Which of 8 crystals of space group Imm2 has an effective electron mass of 0.300 mₑ, within 0.010 mₑ? To find out, we calculate the effective electron mass with WC in GPAW, one candidate at a time. Keep in mind that a different method, PBEsol, was used to relax the crystal structures before these calculations were done. Before starting, it helps to look at the band gap of the candidates, which earlier calculations have already provided.

| candidate | band gap (eV) |
|---|---|
| Si2SnPbO8 | 1.036 |
| HfSiGePbO8 | 0.765 |
| AlGaInAs3 | 0.441 |
| BaSrZr2O6 | 3.492 |
| Cd4HgS5 | 0.622 |
| Zn2BeS3 | 2.854 |
| HfSiGeSnO8 | 1.956 |
| Si2SnCO8 | 2.250 |

Among crystals of space group Imm2, earlier results show that the effective electron mass is mostly larger when the band gap is larger. This guided which candidate we tried. Our first choice is Si2SnCO8, with a calculated effective electron mass of 0.344 mₑ. We need to bring the value down, so the next crystal should have a smaller band gap. We pick Si2SnPbO8 (1.036 eV) and get 0.208 mₑ. Drawing a straight line through the last two results, we expect the target near a band gap of 1.857 eV. The closest remaining candidate is HfSiGeSnO8 (1.956 eV), which yields 0.307 mₑ. This crystal is therefore the one we set out to find, with 0.300 mₑ as the target, and no further candidates needed checking.